Finding the biaxial strain in its plane that gives GaInSe2 (single layer) the wanted minimum direct gap

The question here is what biaxial strain in its plane brings the minimum direct gap of GaInSe2 (single layer) to 1.63 eV, to within 0.03 eV. Calculations with PBEsol in VASP 6.6.1 answer it. For this check, the available settings are 0, +1.2, +2.4 and +4.8 %, so the answer has to come from one of those.

The first calculation, at +1.2 %, gives 1.50 eV. The value is below the target, but one run says nothing about the slope. A second run at +2.4 % gives 1.30 eV.

The last two runs, joined by a straight line, hit the target at roughly +0.4 %. 0 % is the nearest setting I can use, and it gives 1.65 eV. This one is inside the tolerance, and the search ends with three runs.